For SrF2 (fluorite), we search for the biaxial strain in the (110) plane that gives an in-plane stress of 1.007 GPa, within 0.200 GPa. Each run uses PET-OMAD-S in UPET. Only -1.5, -0.75, +0.75 and +1.5 % are available as settings for the runs.

Starting at −0.75 %, we obtain −0.972 GPa. With the value too low, we turn to +1.5 %, because more stretching needs more tensile stress. This run gives 1.802 GPa. From the last two runs, a linear estimate gives about +0.86 %. The nearest setting we can use is +0.75 %, and it gives 0.943 GPa. That is close enough to the target of 1.007 GPa, and the search ends.